The candidates are 9 sheets that contain tin, and the target is a minimum direct gap of 1.497 eV, within 0.080 eV. Calculations with PBEsol in CP2K treat them one at a time.

For each candidate, the mean nearest-neighbour distance is known from earlier calculations and appears in the following table.

\begin{tabular}{lr}
\hline
candidate & mean nearest-neighbour distance (Å) \\
\hline
SnPbO2 & 2.30 \\
Sn3Se4S2 & 2.67 \\
Sn3Se2S4 & 2.64 \\
GeSnSe2S2 & 2.54 \\
SnS2 & 2.61 \\
Sn2BiPCl2 & 2.48 \\
Pt2SnTe3SeS2 & 2.53 \\
Sn2AsPCl2 & 2.44 \\
GeSnO2 & 2.15 \\
\hline
\end{tabular}

Within sheets that contain tin, those with a larger mean nearest-neighbour distance have mostly shown a smaller minimum direct gap in earlier results, and the selection follows this rule.

Calculation starts with Pt2SnTe3SeS2, whose minimum direct gap comes out at 1.234 eV.

A value that is too low calls for a smaller mean nearest-neighbour distance, so Sn2BiPCl2, whose mean nearest-neighbour distance is 2.48 Å, is calculated next, giving 0.340 eV.

The step to Sn2BiPCl2 led away from the target, against the rule of thumb, so the mean nearest-neighbour distance cannot be the whole story. The search carries on. With the result below the target, the search moves to a smaller mean nearest-neighbour distance and takes SnPbO2 (2.30 Å), which gives 2.701 eV.

Joining the last two points by a straight line gives about 2.39 Å as the mean nearest-neighbour distance for the target. Among those left, Sn2AsPCl2 at 2.44 Å is nearest, with a result of 1.488 eV.

This is the crystal sought, and the search ends.